# Finding the pressure that gives Re2W2TeSe3S4 (Pm) a set lattice parameter a

Task: find the pressure at which Re2W2TeSe3S4 (Pm) has a lattice parameter a of 5.570 Å ± 0.002 Å, using PBE+D3(BJ) in VASP. Calculations are limited to the settings 0, 0.5, 1, 1.5 and 2 GPa.

A first calculation at 1 GPa yields 5.591 Å. So far the result is too high, and pressure usually shortens the lattice parameters. The search therefore moves to 1.5 GPa and obtains 5.580 Å. A straight line through the last two results points to roughly 1.95 GPa. We take 2 GPa, the nearest setting available, and get 5.569 Å. The result is close enough to 5.570 Å, and the search ends here.

All runs described above appear below in the order in which they were carried out.

| pressure (GPa) | a (Å) |
|---|---|
| 1 | 5.591 |
| 1.5 | 5.580 |
| 2 | 5.569 |